I searched for the pressure that gives FePd (CsCl type) a mean nearest-neighbour distance of 2.603 Å, accepting a deviation of 0.001 Å. All runs used PBEsol with GPAW 26.7.0. Calculations can only be run at the following settings: 0, 1.5, 3 and 4.5 GPa.

At 4.5 GPa, the calculation gives 2.583 Å.

Because pressure usually brings the atoms closer together, and the current value is too low, the appropriate next step is 3 GPa. The run there gives 2.590 Å.

Drawing a straight line through the two most recent points puts the target near 0.2 GPa, so the next run is at 0 GPa, the closest setting available, and it yields 2.603 Å.

This meets the target within the tolerance. The search is complete after three runs.